Target for Ge3Sn (P6_3mc): maximum zone-centre phonon frequency without LO shift of 242 cm⁻¹, tolerance 1 cm⁻¹. The setting varied is biaxial strain in the (0001) plane. Calculations use MACE-MPA-0 in MACE 0.3.16. Runs are possible only at -1, -0.5, 0, +0.5 and +1 %.

At -1 % the result is 245 cm⁻¹. Too high on the first run, which already used an extreme setting. The search can only continue on the opposite side. 0 % gives 239 cm⁻¹. The last two runs put the target at about -0.50 % on a straight line. The closest setting, -0.5 %, gives 242 cm⁻¹. This is within tolerance of the target, so the search ends.